At which strain along [100] under uniaxial stress does Zn6TeS5 (Cm) attain a band gap of 0.820 eV, within 0.010 eV? PBE calculations in GPAW 26.7.0 address this. The accessible settings are limited to -2, -1, 0, +1 and +2 %.

Initially, at 0 %, the value is 0.756 eV. The value falls short of the target. Since a single run gives no direction, we try -1 % next, obtaining 0.818 eV. Agreement with the target of 0.820 eV is within the tolerance, which concludes the search after two runs.